At what biaxial strain in the (001) plane does the band gap of Si2N2O (Cmc2_1) come to 5.36 eV, within 0.02 eV? To find out, calculations were run with PBEsol in VASP. Calculations are available only at the settings -3, -2, -1 and 0 %.

Starting at 0 %, the calculation produces 4.94 eV. The result of the first run, made at an end of the range, is too low. Only settings on one side are left, and -1 % comes next, giving 5.09 eV.

A linear estimate from the last two results places the target near -2.8 %. The closest setting that can be used is -3 %, and it yields 5.36 eV. Since this value is within the tolerance of the target value, no further runs are needed.